Here we look for the thickness of a film with (101) faces at which the electron affinity of SrAlGaSe4 (P4/nbm) equals 3.732 eV, within 0.030 eV, based on PBEsol calculations in VASP 6.6.1. Runs are available only at the following settings: 4.8, 7.2, 9.6 and 12 Å.

The first run, at 12 Å, gives 3.926 eV. A first run at the edge of the range gave too high a value. There is nothing further out to try, so the search moves inward to 7.2 Å, which yields 3.730 eV. That falls within the tolerance, which completes the search in two runs.